The goal is to find which of 11 tin-doped crystals that contain cobalt has a change in volume per atom of 2.67 %, within 0.20 %. The change in volume per atom is calculated with r2SCAN in VASP, one candidate at a time. The table below lists the distance to the site's neighbours of each candidate. These values come from earlier calculations.

| candidate | crystal structure | defect | mean distance to neighbours (Å) |
|---|---|---|---|
| LaCoO3 | R-3c | Sn-doped, cell of 40 atoms | 2.037 |
| CoSi | P2_13 | Sn-doped, cell of 32 atoms | 2.621 |
| Co | fcc | Sn-doped, cell of 27 atoms | 2.592 |
| Co3Si | P6_3/mmc | Sn-doped, cell of 24 atoms | 2.581 |
| TiAlCo2 | Heusler | Sn-doped, cell of 32 atoms | 2.589 |
| ZrCoSb | half-Heusler | Sn-doped, cell of 24 atoms | 2.654 |
| Al5Co2 | P6_3/mmc | Sn-doped, cell of 28 atoms | 2.652 |
| Hf4CoIr3Sb4 | P-43m | Sn-doped, cell of 24 atoms | 2.954 |
| TaAlCo2 | Heusler | Sn-doped, cell of 32 atoms | 2.627 |
| Co4Si3Ge | R3 | Sn-doped, cell of 32 atoms | 2.632 |
| CoNi3Si8 | I4/mmm | Sn-doped, cell of 24 atoms | 2.446 |

Among tin-doped crystals that contain cobalt, a larger distance to the site's neighbours mostly goes with a smaller change in volume per atom. This is known from earlier results. It helps us choose the next candidate. The first candidate is Sn-doped CoNi3Si8. Its change in volume per atom comes out as 3.57 %. Since the value is too high, the search moves to a larger distance to the site's neighbours. The next candidate is Sn-doped Co3Si, with 2.581 Å. It gives 8.62 %. Against the rule of thumb, Sn-doped Co3Si moved the result away from the target. This shows that the distance to the site's neighbours is not all that counts. The search is not finished yet. Since the value is too high, the search moves to a larger distance to the site's neighbours. The next candidate is Sn-doped Hf4CoIr3Sb4, with 2.954 Å. It gives 0.27 %. The value lies below the target. A crystal with a smaller distance to the site's neighbours is therefore next. This is Sn-doped Al5Co2, at 2.652 Å. The result is 2.59 %. The target of 2.67 % is met within the tolerance. The search over crystals took four runs.